This study searches 12 crystals of three elements for a maximum zone-centre phonon frequency without LO shift of 353 cm⁻¹ within 20 cm⁻¹. Each candidate is evaluated in turn with TPSS as implemented in VASP 6.6.1.

For each candidate, the mean atomic mass is available in advance and is shown below.

| candidate | mean atomic mass (u) |
|---|---|
| YAlN2 (R-3m) | 36.0 |
| Ge3SeS2 (I4/mmm) | 60.2 |
| Mg4HfN4 (P-43m) | 36.9 |
| ZrGeO4 (P-4m2) | 38.0 |
| YGaN2 (R-3m) | 46.7 |
| SnSiO4 (Pc) | 35.1 |
| Pb2SeS (P4/mmm) | 131.4 |
| Ca3TeC (Pm-3m) | 52.0 |
| Mg4ZrN4 (P-43m) | 27.2 |
| TaFeSb (half-Heusler) | 119.5 |
| Al2SbAs (R3m) | 62.7 |
| GaAlSb2 (P-4m2) | 85.1 |

Previous results for crystals of three elements reveal an inverse correlation: those with a higher mean atomic mass mostly exhibit a lower maximum zone-centre phonon frequency without LO shift. This informs the order of evaluation.

We begin with Mg4ZrN4, for which the maximum zone-centre phonon frequency without LO shift is 654 cm⁻¹. The result is above the target, so Al2SbAs, with a higher mean atomic mass of 62.7 u, is calculated next and gives 351 cm⁻¹. The result agrees with 353 cm⁻¹ within the tolerance, so this crystal is the one sought.